The task is to find the biaxial strain in the (100) plane at which In8Sb3As2P3 (Pm) has a mean nearest-neighbour distance of 2.6190 Å, within 0.0030 Å. The runs use PBEsol in VASP 6.6.1. The setting must be one of -3, -1.5, 0, +1.5 and +3 %, as no other runs are possible.

Run one is made at 0 % and gives 2.6125 Å. The value so far is too low. Since stretching a crystal usually moves its atoms apart, the next setting is +3 %, which gives 2.6420 Å. With the target between the results at 0 % and +3 %, a setting in between, +1.5 %, gives 2.6288 Å. As the target of 2.6190 Å sits between the results of the neighbouring settings 0 % and +1.5 % and neither is within the tolerance, no setting fits. 0 % is the closer of the two, at 2.6125 Å. Drawing a straight line between the two results, the target would be met at about +0.6 %.

Listed below, in order of execution, are the runs described so far.

| strain (%) | mean nearest-neighbour distance (Å) |
|---|---|
| 0 | 2.6125 |
| 3 | 2.6420 |
| 1.5 | 2.6288 |